# A computational search of crystals of space group C2 for a specified density

Which of 10 crystals of space group C2 has a density of 4.292 g/cm³, within 0.200 g/cm³? We calculate the density one candidate at a time with PET-OMat-S in UPET 0.3.1.

The following table gives the known mean atomic mass of every candidate.

| candidate | mean atomic mass (u) |
|---|---|
| Na6TeSCl2 | 36.85 |
| V3Al3BiSb2 | 76.25 |
| Si11Ge | 31.80 |
| Hf3GeO8 | 61.34 |
| TiSn3Se2S6 | 62.86 |
| Ta3SiGe5 | 103.79 |
| BaSr2Sn3O6 | 63.72 |
| HfNbSi2Ge2 | 78.80 |
| Li2Al2SeS3 | 30.37 |
| LiScAs2O7 | 28.52 |

Guided by earlier results for crystals of space group C2, in which the density is mostly higher where the mean atomic mass is higher, the search proceeds accordingly. Starting with LiScAs2O7, we obtain a density of 3.653 g/cm³. Too low: the next candidate needs a higher mean atomic mass. Na6TeSCl2, at 36.85 u, yields 2.107 g/cm³. The result for Na6TeSCl2 moved away from the target, against the rule of thumb, so mean atomic mass does not account for everything. Since the value lies below the target, we choose TiSn3Se2S6, a crystal with a higher mean atomic mass (62.86 u). It returns 4.294 g/cm³. The search concludes with this crystal, which matches the target.